**Finding the biaxial strain in the (111) plane that gives CdS (zinc blende) the density we want**

Suppose we want the density of CdS (zinc blende) to be 4.768 g/cm³, give or take 0.020 g/cm³. What biaxial strain in the (111) plane is needed? Calculations with Stillinger-Weber, using LAMMPS, will tell us. You cannot pick any setting you like, though. A run can be carried out at -1.5, 0, +1.5 and +3 % only.

At +3 %, the first run comes out at 4.621 g/cm³. At the moment the value is too low. It helps to recall that stretching a crystal usually lowers its density. Following this, we choose 0 %, and the result is 4.830 g/cm³. A linear estimate from the last two runs points to about +0.9 %. The nearest setting we can use is +1.5 %, and it gives 4.724 g/cm³. The search stops here without a setting that works. For 0 % and +1.5 %, which sit side by side among the available settings, the results lie either side of 4.768 g/cm³ but both fall outside the tolerance. The better of the two is +1.5 %, at 4.724 g/cm³. A straight line between them crosses the target at about +0.9 %.